**Finding the biaxial strain in the (0001) plane that gives Sn4Se3S5 (R3m) a chosen strain normal to the plane**

We want to know at which biaxial strain in the (0001) plane the strain normal to the plane of Sn4Se3S5 (R3m) reaches 0.687 %, within 0.070 %. We answer this with LDA calculations in VASP 6.6.1. Runs are available at -1.6, -0.8, +0.8 and +1.6 % and at no other settings.

At −0.8 %, the starting point, the calculation yields 0.357 %. The value obtained so far is too low. Since a crystal that is stretched in a plane usually gets thinner across it, the next run uses −1.6 %, which gives 0.719 %.

That is within the tolerance, and the search stops here, after two runs in total. An interpolation between the runs suggests that the value would be exactly 0.687 % at about −1.529 %.